Calculations with PW91 in SIESTA were used to find the strain along [0001] under uniaxial stress that brings the band gap of GaInN2 (R3m) to 0.303 eV within 0.006 eV. The calculations used crystal structures that had been relaxed with PBEsol. Within this data set, the setting takes the values -1, -0.5, 0, +0.5 and +1 % only.

A first run was made at 0 %. It gives 0.330 eV.

Since the result exceeds the target and one run does not indicate the direction, a second calculation was made at -1 %. It yields 0.383 eV.

Drawing a straight line through the last two points places the target at about +0.51 %. The run at +0.5 %, the nearest available setting, gives 0.301 eV.

With this result inside the tolerance, the search is complete. It required three runs.